Search over biaxial strain in the (0001) plane for a target density of NbTe2 (CdI2 type)

Target: density of NbTe2 (CdI2 type) equal to 7.783 g/cm³, within 0.030 g/cm³. The biaxial strain in the (0001) plane needed is found from PBE+D3(BJ) calculations in the unnamed plane-wave code. Runs are possible only at the following settings: -3, -1.5, 0, +1.5 and +3 %.

The search begins at +1.5 %, which gives 7.530 g/cm³.

Because stretching a crystal usually lowers its density, and the value obtained so far is too low, the search was moved to -1.5 %. This run gave 7.800 g/cm³.

This is within the tolerance, and the search ends.